Searching crystals of space group Pmma for a given formation energy

Here 16 crystals of space group Pmma are searched for a formation energy of -2.730 eV/atom, within 0.100 eV/atom. PBEsol runs in VASP take them one after another. Earlier calculations give the mean nearest-neighbour distance of each candidate:

```
candidate  mean nearest-neighbour distance (Å)
AgMo                                     2.661
TiNbCo4                                  2.448
BaSrRu2O6                                2.100
Nb3V                                     2.698
YInCo2                                   2.528
TiTaO4                                   1.879
LaAl4Co                                  2.535
PtRe                                     2.687
Y2MnCo2Ni                                2.614
CaPbO2                                   2.309
NdAl4Co                                  2.520
IrMoO5                                   1.906
AgHgTeI                                  2.740
YHfNO2                                   2.079
Cu3AuSn4                                 2.638
Co2SiGe                                  2.356
```

Among crystals of space group Pmma, those with a larger mean nearest-neighbour distance mostly have a higher formation energy, according to earlier results. The choice follows that. IrMoO5 comes first, with a formation energy of -1.396 eV/atom. The last result is above the target, so the search moves to a smaller mean nearest-neighbour distance. TiTaO4, with 1.879 Å, gives -2.815 eV/atom. That matches -2.730 eV/atom within the tolerance, so this is the crystal.